### Searching among crystals that contain lithium for a target Fermi velocity

The search covers 9 crystals that contain lithium, of which one with a Fermi velocity of 9.9 ×10⁵ m/s, to within 0.1 ×10⁵ m/s, is required. Each candidate is calculated individually with WC+SOC in Elk 10.4.9. These calculations start from structures that had already been relaxed with PBEsol.

Each candidate is listed below with its mean atomic mass, which does not need to be calculated.

```json
[
  {"candidate": "LiAlPtSn (F-43m)", "mean atomic mass (u)": 86.9},
  {"candidate": "LiCdPtSn (F-43m)", "mean atomic mass (u)": 108.3},
  {"candidate": "LiMgPtSn (F-43m)", "mean atomic mass (u)": 86.3},
  {"candidate": "Li2AgSn (Heusler)", "mean atomic mass (u)": 60.1},
  {"candidate": "Li2AgBi (Heusler)", "mean atomic mass (u)": 82.7},
  {"candidate": "Li2AgGe (Heusler)", "mean atomic mass (u)": 48.6},
  {"candidate": "LiInPtSn (F-43m)", "mean atomic mass (u)": 108.9},
  {"candidate": "Li2InAg (Heusler)", "mean atomic mass (u)": 59.1},
  {"candidate": "LiZn (CsCl type)", "mean atomic mass (u)": 36.2}
]
```

Earlier results for crystals that contain lithium show that those with a higher mean atomic mass mostly have a lower Fermi velocity, and this guides the choice of candidates.

The search begins with LiInPtSn, whose Fermi velocity is calculated to be 7.9 ×10⁵ m/s.

To raise the result, the search moves to a lower mean atomic mass, selecting Li2AgBi (82.7 u). The value obtained is 7.5 ×10⁵ m/s.

For Li2AgBi, the value departs from the target rather than approaching it. This shows that the mean atomic mass is not all that matters, and further candidates are considered. Being too low, this value points to a crystal with a lower mean atomic mass. LiZn, with 36.2 u, is calculated next and gives 10.6 ×10⁵ m/s.

Drawing a straight line through the two most recent results, the target corresponds to a mean atomic mass of approximately 46.7 u. The closest remaining candidate is Li2AgGe, at 48.6 u, which gives 9.9 ×10⁵ m/s.

This identifies the crystal sought, and the search concludes after four runs.